This section determines, by optB86b-vdW calculations in VASP 6.6.1, the strain along [110] under uniaxial stress that brings the density of CdSe (zinc blende) to 5.445 g/cm³ with a tolerance of 0.004 g/cm³. Calculations can be run only at the following settings: -3, -1.5, 0, +1.5 and +3 %.

Starting at −3 % yields 5.518 g/cm³. It is known that stretching a crystal usually lowers its density. With the present value too high, the search therefore moves to −1.5 %, which returns 5.490 g/cm³. Fitting a straight line to the last two results puts the target at roughly +0.9 %. The closest setting that can be used is +1.5 %, and it gives 5.447 g/cm³. The result is within tolerance, which concludes the search.